Here the search runs over 12 crystals of two elements, seeking a density of 4.301 g/cm³ within 0.400 g/cm³. We compute one candidate at a time, with PBE in VASP 6.6.1. As a guide, the following table lists the mean atomic mass of each candidate, which is known beforehand.

| candidate | structure | mean atomic mass (u) |
|---|---|---|
| Cu2Cl | cubic Laves | 54 |
| Pr4O | Pm-3m | 116 |
| V2Ir | cubic Laves | 98 |
| Ca3W | Cu3Au type | 76 |
| Al2Cu | P2/m | 39 |
| MgTl2 | cubic Laves | 144 |
| CoSi | P6/mmm | 44 |
| TiB4 | P-43m | 18 |
| TiH5 | P4/nmm | 9 |
| Rb2Mn | antifluorite | 75 |
| Pt2W | I4/mcm | 191 |
| W2S3 | P-3m1 | 93 |

Earlier results for crystals of two elements show that those with a higher mean atomic mass mostly have a higher density. This guides the choice of the next candidate.

We start with TiB4, whose density comes out as 2.873 g/cm³. That is too low, so next we take a crystal with a higher mean atomic mass: Al2Cu, whose mean atomic mass is 39 u. It gives 4.229 g/cm³. So this crystal is the answer, matching 4.301 g/cm³ closely enough.